**On the strain along [1-100] under uniaxial stress at which LaSm (R-3m) attains a set density**

Target: a density of 6.42 g/cm³ for LaSm (R-3m), within 0.01 g/cm³, reached by adjusting the strain along [1-100] under uniaxial stress. Each run is a PBE calculation in VASP 6.6.1. Runs are restricted to the settings -0.75, 0, +0.75 and +1.5 %.

At 0 %, the first result is 6.48 g/cm³. The value so far is too high. Since stretching a crystal usually lowers its density, +1.5 % was run next. It gave 6.42 g/cm³. The target is met at +1.5 %, with 6.42 g/cm³, after two runs.